Searching among crystals that contain hafnium for a given formation energy

The search concerns 10 crystals that contain hafnium. The aim is to find one with a formation energy of -2.7011 eV/atom ± 0.1000 eV/atom, calculating the candidates one at a time with PBE in CP2K. Known values of mean atomic mass for the candidates are listed below.

```
candidate             mean atomic mass (u)
BaHf3O6 (P4/mmm)                      76.9
HfTaW (Imma)                         181.1
HfTi2N3 (P-3m1)                       52.7
Zr3Hf3Ge2O16 (C2)                     50.4
Hf4C3N (R-3m)                         95.5
Hf2Ti2C3N (R-3m)                      62.8
HfSiGeSe6 (P2)                        83.7
ZrHf2TiO8 (P-42m)                     52.0
HfPbO3 (Cmcm)                         86.7
Zr2HfTiPb4O12 (Amm2)                  71.5
```

Earlier results for crystals that contain hafnium show that those with a higher mean atomic mass mostly have a higher formation energy. This guides the choice. The search starts with ZrHf2TiO8, which gives -3.3907 eV/atom. To raise the value, a candidate with a higher mean atomic mass is taken: BaHf3O6, at 76.9 u. The result is -2.7627 eV/atom. This crystal fulfils the condition. The search ends after two runs.